Searching crystals that contain tin for a target elastic constant C11

This part records a search among 10 crystals that contain tin for an elastic constant C11 of 147 GPa, within 10 GPa. Each candidate was calculated on its own with SevenNet-l3i5+D3(BJ) in SevenNet. Here are the candidates with their formation energy, as found in earlier calculations:

| candidate | formation energy (eV/atom) |
|---|---|
| CdSnO3 (R32) | -1.469 |
| WSnS4 (P-6m2) | -0.533 |
| Zn2GeSnO6 (R3) | -1.581 |
| ZnAl2SnO6 (P-3m1) | -2.170 |
| SiGeSn2O8 (I-4) | -1.872 |
| SiSnS4 (P-4m2) | -0.501 |
| Mg2GeSnO6 (R3) | -2.170 |
| Zn4SiSnO8 (I-4) | -1.720 |
| HfSn4Se10 (P-3m1) | -0.565 |
| Sn2I3Br (P3m1) | -0.856 |

Earlier results show that, among crystals that contain tin, a higher formation energy mostly goes with a lower elastic constant C11. This guided which candidate I tried next. First I calculated SiGeSn2O8 and got 329 GPa. The value lies above the target, so I went on to Sn2I3Br, whose formation energy is higher (-0.856 eV/atom). It gave 25 GPa. Since the result was too low, the next candidate needed a lower formation energy. I chose Zn2GeSnO6, with -1.581 eV/atom, and got 329 GPa. That is too high, so I moved to a crystal with a higher formation energy: CdSnO3, at -1.469 eV/atom. It gave 224 GPa. After four runs, I stopped the search without a match. Judging from the results so far and the rule that guided the search, the wanted crystal should have a formation energy between -1.469 eV/atom and -0.856 eV/atom, but none of the untried candidates lies in that range. The closest result was that of CdSnO3, at 224 GPa.